### Search among crystals that contain indium for a target band gap

One candidate at a time, the band gap of 15 crystals that contain indium is calculated with r2SCAN in GPAW until one comes to 2.8 eV, within 0.1 eV. Structure relaxation was done separately, with PBEsol, before these calculations. For all candidates, the mean atomic mass is known beforehand:

| candidate | structure | mean atomic mass (u) |
|---|---|---|
| In2MoO6 | P-31m | 46.8 |
| Zr4In2FeCo2Ni | Amm2 | 82.7 |
| In3CuAu2 | P3m1 | 133.7 |
| Mn2AlInCd2Cu2 | P4mm | 75.4 |
| AlIn | P4/mmm | 70.9 |
| Al2InP3 | Imm2 | 43.6 |
| TiIn | CsCl type | 81.3 |
| Al2GaInN4 | P2/m | 36.8 |
| Ga5InN6 | R3 | 45.6 |
| NaInBrCl | P4mm | 63.3 |
| AlIn2B3As6 | Cm | 61.5 |
| Al4GaInN6 | Cm | 31.4 |
| AlGa9In2N12 | Cm | 43.8 |
| AlInAu2S4 | P222_1 | 83.0 |
| AlIn3N4 | P-43m | 53.4 |

Trend from earlier results, limited to crystals that contain indium: higher mean atomic mass, mostly smaller band gap. Candidates are picked accordingly.

1. First calculated: AlGa9In2N12, at 2.1 eV.
2. To bring the value up, Al4GaInN6 is taken next, with a lower mean atomic mass of 31.4 u. It gives 2.8 eV.

It matches the target of 2.8 eV. Search complete after two runs.